Looking through crystals of space group Fd-3m that contain oxygen for a given maximum zone-centre phonon frequency without LO shift

I am looking for a crystal among 10 crystals of space group Fd-3m that contain oxygen whose maximum zone-centre phonon frequency without LO shift is 677.7 cm⁻¹, within 10.0 cm⁻¹. Each candidate is calculated in turn with MACE-MPA-0 in MACE 0.3.16. For each candidate, the table below lists the bulk modulus from earlier calculations.

```
candidate  bulk modulus (GPa)
Sc2Ti2O7               191.87
AuO2                    98.86
CdNiO2                 173.55
Cd2As2O7               178.81
Ta2Hg2O7               151.01
CsSe2O6                 99.68
Lu2Hf2O7               193.39
Sn2Sb2O7               149.36
In3O4                  110.24
MgNiO2                 167.16
```

Among crystals of space group Fd-3m that contain oxygen, the bulk modulus and the maximum zone-centre phonon frequency without LO shift have mostly risen together in earlier results: where the bulk modulus is higher, the maximum zone-centre phonon frequency without LO shift is usually higher. The search uses this as a guide.

I start with Sc2Ti2O7, which gives 795.3 cm⁻¹. Above target. The next choice is MgNiO2, with a lower bulk modulus of 167.16 GPa, giving 515.7 cm⁻¹. A linear estimate from the last two results gives a bulk modulus of about 181.48 GPa. The closest remaining candidate is Cd2As2O7 (178.81 GPa). Its result is 682.6 cm⁻¹. This is the crystal that was looked for, so the search ends here.